I used PBE+U in VASP 6.6.1 to find which of 12 crystals that contain oxygen reaches a volume per atom of 14.6 Å³. The tolerance was 0.1 Å³, and each run covered one candidate.

For all candidates, the mean atomic mass is known beforehand:

```
candidate,structure,mean atomic mass (u)
Fe3PO7,R3m,28.2
Ca2VGe2O8,P4bm,31.1
RbFeCu2O3,Pnma,45.2
K2NaCr8O17,Cm,28.2
Sr3CoGe5O14,P321,39.5
NaV4O8,C2/m,27.3
V2HgP2O10,Fdd2,35.0
MgCo2O4,spinel,29.5
LiLa4CrO8,Cmmm,53.0
Li2CrOF4,Cmcm,19.7
TaFePbO5,C2/c,65.5
Li2V3O4F4,Pm,23.6
```

I went by a trend seen in earlier results for crystals that contain oxygen. Those with a higher mean atomic mass mostly have a larger volume per atom.

LiLa4CrO8 came first. Its volume per atom is 13.4 Å³. This falls short. TaFePbO5 has a higher mean atomic mass, 65.5 u, so I tried it next. It gives 14.7 Å³. That matches the target of 14.6 Å³. The search ends with this crystal, after two runs.